## A search over the biaxial strain in the (0001) plane for a chosen volume per atom of ZrTa5C6 (P-3m1)

We determine, through calculations with r2SCAN in VASP, the biaxial strain in the (0001) plane at which the volume per atom of ZrTa5C6 (P-3m1) equals 11.06 Å³ within 0.03 Å³. Runs were possible at -3, -2, -1 and 0 % and at no other settings, which limits the question to these points.

The first run, at 0 %, gives 11.43 Å³. The value so far was too high. Because stretching a crystal usually gives it more volume, the next run used −2 %, which gave 11.12 Å³. Continuing in the same direction, a run at −3 % gives 10.98 Å³, since the last step had not gone far enough. No setting reached the target. The neighbouring settings −3 % and −2 % bracket 11.06 Å³, but neither result falls within the tolerance. The closer of the two is −2 %, at 11.12 Å³, and a straight line between the two results reaches the target at about −2.4 %.